Here the candidates are 15 crystals that contain tungsten, and the target is a density of 8.17 g/cm³ within 0.09 g/cm³. We compute it with PBE+D3(BJ) in VASP for one crystal at a time.

As a guide we use the mean atomic mass, known for all candidates and listed below.

| candidate | mean atomic mass (u) |
|---|---|
| ReW3Se4S4 (P3m1) | 98.49 |
| ReW3Se2S6 (Cm) | 90.67 |
| WMoS4 (C2/m) | 68.01 |
| TaWTe2S2 (P3m1) | 114.02 |
| HfW3Te2Se6 (P3m1) | 121.59 |
| W4SeS7 (Cm) | 86.56 |
| VWMo2Te8 (Pm) | 120.62 |
| W4SeS7 (Pm) | 86.56 |
| WMoSe4 (P-3m1) | 99.28 |
| NbW3S8 (P-6m2) | 75.08 |
| TaW3Se8 (Pmm2) | 113.69 |
| NbWI2N2 (Cm) | 93.09 |
| NbW3Te4SeS3 (Pm) | 110.83 |
| TaWTeSe3 (P3m1) | 121.55 |
| ReW2MoS8 (Imm2) | 75.53 |

For crystals that contain tungsten, earlier results suggest a simple rule: a higher mean atomic mass usually means a higher density. We let this rule steer the search.

For NbW3Te4SeS3, the first crystal we calculate, the density is 8.59 g/cm³.

The value exceeds the target. Next is ReW3Se4S4, with a lower mean atomic mass, namely 98.49 u. The calculation gives 8.86 g/cm³.

Here the trend breaks down: ReW3Se4S4 ends up further from the target. We keep in mind that the mean atomic mass is only a rough guide and continue. Since the value is too high, the next choice is W4SeS7 (Cm), with a lower mean atomic mass of 86.56 u. The calculation returns 8.11 g/cm³.

We have found the crystal we were looking for, after three runs.